Biaxial strain in the (001) plane required for a given minimum direct gap of ScGaSiGeO7 (P1)

For ScGaSiGeO7 (P1), the biaxial strain in the (001) plane was sought at which the minimum direct gap equals 3.959 eV to within 0.005 eV, using VASP with PBEsol. Of all conceivable settings, runs are possible only at -3, -2, -1 and 0 %.

At 0 %, the first calculation yielded 3.855 eV.

The first run was made at the extreme end of the available settings, and its result was too low. Only settings on one side therefore remain, and −1 % was taken next. It gave 3.914 eV.

A straight line through the last two runs reaches the target at about −1.8 %. The nearest available setting, −2 %, gave 3.949 eV.

The change was in the right direction but insufficient, and −3 % was therefore tried next, yielding 3.961 eV.

This lies within the tolerance, and the search was completed.